We screen 10 crystals of space group Pmn2_1 for a minimum direct gap of 4.934 eV, with a tolerance of 0.200 eV. Each calculation uses HSEsol in VASP and treats a single candidate. Before computing these properties, we relaxed each structure with PBE.

The table below lists the known mean atomic mass of each candidate.

| candidate | mean atomic mass (u) |
|---|---|
| Li3PO4 | 14.5 |
| MgZnTe2 | 86.2 |
| LiAgF2 | 38.2 |
| HfNF | 70.5 |
| ZrTiO4 | 33.8 |
| TiSiO4 | 23.3 |
| Li3AsO4 | 20.0 |
| Li3TaO4 | 33.2 |
| Li3BiO4 | 36.7 |
| WSnO5 | 54.6 |

Earlier results for crystals of space group Pmn2_1 show that a higher mean atomic mass mostly goes with a smaller minimum direct gap. This trend guides the choice of candidates.

Li3PO4 is calculated first. The result is 7.736 eV. Since the value is above the target, we try WSnO5, with a higher mean atomic mass of 54.6 u. This gives 2.360 eV. A straight line through the last two results puts the target at a mean atomic mass of about 35.4 u. Among the remaining candidates, Li3BiO4 comes nearest, at 36.7 u. It gives 2.762 eV. The result undershoots. A lower mean atomic mass should help, so we take TiSiO4 (23.3 u). It returns 3.128 eV. The value lies below the target, so we move to a lower mean atomic mass. Li3AsO4 has 20.0 u and gives 6.096 eV. The search ends without a match. The results so far and the search rule place the wanted crystal at a mean atomic mass between 20.0 u and 23.3 u. No untried candidate has a mean atomic mass in that range. The closest result was that of Li3AsO4, at 6.096 eV.